Searching among crystals that contain aluminium for a chosen mean nearest-neighbour distance

Here we search 11 crystals that contain aluminium for a mean nearest-neighbour distance of 2.4317 Å, allowing 0.0300 Å. The calculations use rev-vdW-DF2 in CP2K 2026.2 and treat one candidate at a time.

The following table shows the mean atomic mass for all candidates, taken as known.

```
candidate           mean atomic mass (u)
YSc3Al2N6 (Cm)                        30
NbAl (Cmmm)                           60
Al2In2Sb3N (Cmm2)                     83
Al2AsP (P-4m2)                        40
BaZrAl2O6 (P2_1/m)                    38
ScAl8Cu4 (I4/mmm)                     40
AlInP2 (R3m)                          51
AlCuO2 (P6_3/mmc)                     31
Al3In2Sb5 (Imm2)                      92
AlGa2P3 (P3m1)                        43
NbAl3 (I4/mmm)                        43
```

The choice is guided by what earlier results show for crystals that contain aluminium. Within this group, a higher mean atomic mass mostly comes with a larger mean nearest-neighbour distance.

1. We begin with YSc3Al2N6, which gives 2.0673 Å.
2. Since the value is too low, the next candidate should have a higher mean atomic mass. We take AlInP2, with 51 u, which gives 2.4247 Å.

This is close enough to the target, so we have found the crystal in question.